# Pressure required for a given lattice parameter c of Cu5Au5Sn2 (P2)

Target: a lattice parameter c of 7.422 Å for Cu5Au5Sn2 (P2), within 0.008 Å. Variable: pressure. Method: PBEsol in the unnamed plane-wave code. The settings at which a run can be performed are 0, 2.5, 5, 7.5 and 10 GPa, and no intermediate values are available.

Run 1 is made at 7.5 GPa. Result: 7.300 Å. So far the result is too low. It is known that pressure usually shortens the lattice parameters. The next setting is therefore 5 GPa, and it yields 7.336 Å.

The last two runs define a straight line that meets the target at about -1.0 GPa. At 0 GPa, the nearest setting available, the result is 7.418 Å. With this result inside the tolerance of the target, the search is complete.